**Tuning the minimum direct gap of Si6GeC5 (P31m) by shear strain between [1-100] and [0001]**

We want the shear strain between [1-100] and [0001] at which Si6GeC5 (P31m) has a minimum direct gap of 1.46 eV, with a tolerance of 0.01 eV. Each run is a TPSS calculation in VASP. The crystal structures were relaxed beforehand with a different method, HSE06. Only the following settings can be used in a run: 0, +1.5, +3 and +4.5 %.

Run 1 is at 0 % and gives 1.49 eV.

The result of the first run, made at the edge of the range of settings, was above the target. This leaves settings on one side only. Of these, +1.5 % is run next, with the result 1.46 eV.

This result is within the tolerance, and the search ends after two runs.